Tuning the density of Mg3Cd4Te6Se (Cm) by biaxial strain in the (001) plane

We look for the biaxial strain in the (001) plane that brings the density of Mg3Cd4Te6Se (Cm) to 4.894 g/cm³, to within 0.008 g/cm³, calculating with PBEsol in GPAW. Only the settings -2, -1, 0, +1 and +2 % were available for the calculations.

We start at 0 %, which gives 4.966 g/cm³. The value so far is too high. Since stretching a crystal usually lowers its density, the next setting should lie on the side that corrects this, so we try +2 %, which gives 4.894 g/cm³. That is close enough to the target of 4.894 g/cm³, and the search stops after two runs.